The aim is a density of 2.800 g/cm³ for Al2PN (R3m), within 0.006 g/cm³. The biaxial strain in the (0001) plane required is searched for with PBE+D3(BJ) in CP2K. Calculations are available for -1.5, -0.75, 0, +0.75 and +1.5 % only.

The search is started at +1.5 %, which gives 2.701 g/cm³. It is known that stretching a crystal usually lowers its density. As the current value is too low, +0.75 % is run next and gives 2.733 g/cm³. From the last two runs, a straight line suggests about -0.82 %. The closest setting available is -0.75 %, which yields 2.798 g/cm³. This result lies within the tolerance, so no further runs are made.